Which of the crystals that contain bromine reaches the wanted band gap?

We search 12 crystals that contain bromine for one with a band gap of 3.3 eV, within 0.2 eV, and calculate the band gap with HSEsol in the unnamed code for one candidate at a time. All structures have already been relaxed with PBE, and we use them as they are. For every candidate, the mean atomic mass is known in advance. The table lists it.

| candidate | structure | mean atomic mass (u) |
|---|---|---|
| Na3CuBr4 | P-43m | 56.5 |
| Mn2BrN | R-3m | 50.9 |
| Rb2SnBr3Cl3 | Fmm2 | 70.6 |
| Cd2BiBr | P-6m2 | 128.4 |
| SrHgPBr | Pmm2 | 99.8 |
| CuAg3Br4 | R-3m | 88.3 |
| CsCu2Br3 | Cmcm | 83.3 |
| Li2BrCl | R-3m | 32.3 |
| Na4LiBr5 | I4/mmm | 49.8 |
| Cu2BiBr | P-6m2 | 104.0 |
| Ca2BiBr | P-6m2 | 92.3 |
| Li2BrCl | P-3m1 | 32.3 |

The choice follows a trend from earlier results for crystals that contain bromine: where the mean atomic mass is higher, the band gap is mostly smaller.

We start with Li2BrCl (P-3m1), which gives 6.0 eV.

Too high. We therefore turn to Rb2SnBr3Cl3, whose mean atomic mass is higher at 70.6 u, and obtain 2.7 eV.

By linear estimate from the last two results, the target lies near a mean atomic mass of 63.6 u. The closest remaining candidate, Na3CuBr4 at 56.5 u, gives 3.4 eV.

With this result the crystal matches 3.3 eV, and the search stops after three runs.